The goal is a net spin moment per atom of 0.882 μB, within 0.050 μB, found among 10 films that contain palladium. The net spin moment per atom of each candidate is calculated in turn with PBE in VASP.

We have the density of states near the Fermi level for all candidates from earlier calculations. They are listed here.

| candidate | crystal structure | film | DOS within 0.2 eV of the Fermi level (states/eV per atom) |
|---|---|---|---|
| CoNi2Pd(010) | C2/m | 7.8 Å | 1.39 |
| CoPd3(111) | Cu3Au type | 4.5 Å | 1.52 |
| FeCo2Pd(110) | P4mm | 5.6 Å | 1.01 |
| Fe6CoPd(010) | – | 8 Å, Pd at the surface | 0.93 |
| Ni5Pd(100) | C2/m | 12.4 Å | 1.81 |
| Fe3CoNiPd(010) | Amm2 | 3.7 Å | 1.07 |
| Co6Pd(100) | C2/m | 4.2 Å | 1.07 |
| Co2Pd(10-10) | P6_3/mmc | 10.9 Å | 1.32 |
| CuPdRh(0001) | – | 14 Å, Cu at the surface | 1.53 |
| MnZnPd2(110) | Pmmm | 6.7 Å | 0.42 |

Among films that contain palladium, a higher density of states near the Fermi level has mostly gone with a smaller net spin moment per atom in earlier results. That guides the choice here. We start with Ni5Pd(100) and get 0.635 μB. That is below the target. A crystal with a lower density of states near the Fermi level should help, so CuPdRh(0001) (1.53 states/eV per atom) is next, giving 0.280 μB. Against the rule of thumb, CuPdRh(0001) ends up further from the target. The density of states near the Fermi level is not the only thing that matters here. Since the result is too low, we turn to Fe3CoNiPd(010), which has a lower density of states near the Fermi level (1.07 states/eV per atom). It gives 1.958 μB. Drawing a straight line through the last two results, the target should lie near a density of states near the Fermi level of 1.36 states/eV per atom. The closest remaining candidate is CoNi2Pd(010) (1.39 states/eV per atom), which gave 0.916 μB. That matches 0.882 μB within the tolerance, so this is our crystal.